## The mean nearest-neighbour distance of ZnHgSe2 (P3m1) as a function of biaxial strain in the (10-10) plane

At which biaxial strain in the (10-10) plane does the mean nearest-neighbour distance of ZnHgSe2 (P3m1) reach 2.5273 Å, within 0.0010 Å? I answer this question with calculations using PBE in GPAW. The available data are limited to the settings -1.6, -0.8, 0, +0.8 and +1.6 %.

I started the search at -0.8 %, where the value comes out as 2.5355 Å. It is known that stretching a crystal usually moves its atoms apart. With the current value too high, this points me towards -1.6 %, where the result is 2.5271 Å. This lies within the tolerance of the target, so I end the search here, after two runs.